## Which of the crystals of space group Cmmm reaches a chosen shear modulus

We look among 13 crystals of space group Cmmm for one whose shear modulus equals 13.7 GPa to within 3.0 GPa. Each candidate in turn receives a PBE calculation in VASP.

The following table gives, for every candidate, the volume per atom known from earlier calculations.

| candidate | volume per atom (Å³) |
|---|---|
| Mg5ZnO6 | 9.688 |
| TaCr | 15.079 |
| MgZnSe2 | 26.534 |
| TaSi | 15.830 |
| TiSiO4 | 9.361 |
| VAlO4 | 9.545 |
| SiTeO4 | 11.241 |
| IrRu3O8 | 10.722 |
| Mg5ZnSe6 | 20.628 |
| Fe5Ni | 11.626 |
| YSc2AlN4 | 11.574 |
| Mg5ZnS6 | 17.631 |
| MgZnF4 | 11.772 |

The choice of the next candidate follows a trend seen in earlier results for crystals of space group Cmmm: a larger volume per atom mostly comes with a lower shear modulus. For TaCr, our first candidate, the calculation yields 74.5 GPa. We are above the target and move to Mg5ZnSe6, whose volume per atom of 20.628 Å³ is larger. This gives 40.8 GPa. The last two results, joined by a straight line, point to a volume per atom of about 25.090 Å³. Of the candidates left, MgZnSe2 (26.534 Å³) comes closest, and its calculation returns 12.8 GPa. The crystal therefore satisfies the condition, and the search stops here.